We looked for the strain along [110] under uniaxial stress that brings the mean nearest-neighbour distance of Sr2HfSnO6 (I4/m) to 2.176 Å, with a tolerance of 0.001 Å, using PBE in VASP 6.6.1. Our choice was restricted to the settings we could actually run, which were -3, -2, -1 and 0 %.

The run at 0 % comes out at 2.188 Å. So far the value is too high. We know that stretching a crystal usually moves its atoms apart, so the next step was −1 %, which gave 2.183 Å.

From a straight line through the last two runs we expect the target at about −2.4 %. The nearest setting is −2 %, giving 2.176 Å. We stopped here, since this result is within the tolerance. In total the search took three runs.